### Screening films that contain iron for net spin moment per atom

Which of 12 films that contain iron has a net spin moment per atom of 0.7 μB, within 0.1 μB? The net spin moment per atom is calculated with LDA in SIESTA, one candidate at a time. The crystal structures were relaxed beforehand with PBEsol.

The table lists the density of states near the Fermi level of each candidate from earlier calculations.

\begin{tabular}{lrrr}
\hline
candidate & crystal structure & film & DOS within 0.2 eV of the Fermi level (states/eV per atom) \\
\hline
Fe2CoNi(110) & Pmmm & 6.1 Å & 1.19 \\
FeSe(10-10) & – & 10 Å, Se at the surface & 1.21 \\
Fe3Co(100) & Pmma & 4.0 Å & 1.10 \\
MnFe3NiPt(110) & P4mm & 3.6 Å & 1.22 \\
FeCoNi(100) & I4mm & 3.7 Å & 1.32 \\
Fe2MoB4(001) & Immm & 12.5 Å & 0.58 \\
Fe2Si(001) & I4/mmm & 13.2 Å & 0.98 \\
AlFe3(110) & Fm-3m & 8.0 Å & 0.95 \\
MnFe2(001) & Fmmm & 17.9 Å & 1.27 \\
FeNiB(010) & Ima2 & 7.5 Å & 0.86 \\
NbFeCoSi(110) & F-43m & 4.1 Å & 0.92 \\
ZnCrFeCo(110) & F-43m & 4.1 Å & 1.29 \\
\hline
\end{tabular}

Among films that contain iron, a higher density of states near the Fermi level has mostly gone with a larger net spin moment per atom in earlier results. The search uses this to pick the next candidate.

For Fe3Co(100), the first candidate, the net spin moment per atom comes out as 2.4 μB.

With the value too high, the next candidate is Fe2MoB4(001), with a lower density of states near the Fermi level (0.58 states/eV per atom). It yields 0.3 μB.

With the value too low, the next candidate is FeNiB(010), with a higher density of states near the Fermi level (0.86 states/eV per atom). It yields 0.8 μB.

The crystal matches the target of 0.7 μB. The search ends after three runs.